We ask at which share of P replaced by N the lattice parameter c of Ga4AsP3 (Amm2) reaches 9.906 Å, within 0.070 Å, and answer with PBEsol calculations in VASP 6.6.1. Runs are available at 0, 33.3, 66.7, 83.3 and 100 % and at no other setting.

At 33.3 %, the first calculation yields 10.534 Å.

Too high so far. Lacking a direction from a single run, we calculate at 0 % and obtain 10.988 Å.

A straight line through the last two runs reaches the target at about 79 %. The nearest available setting, 83.3 %, gives 9.902 Å.

The value is close enough to the target, so the search concludes after three runs.

We collect all runs in the following table, in the order in which they are made.

| share replaced (%) | c (Å) |
|---|---|
| 33.3 | 10.534 |
| 0 | 10.988 |
| 83.3 | 9.902 |